This search looks for the biaxial strain in the (001) plane that gives In2Ge2O7 (Fd-3m) a mean nearest-neighbour distance of 1.9395 Å, within 0.0020 Å. All runs use r2SCAN in VASP. Calculations can be done for -2, -1, 0, +1 and +2 % and for no other settings.

First setting 0 %. The value comes out as 1.9486 Å. Stretching a crystal usually moves its atoms apart. The value so far is too high. So -1 % is tried next. It gives 1.9387 Å. This is close enough. The search is complete after two runs. Interpolation between the runs puts exactly 1.9395 Å at about -0.92 %.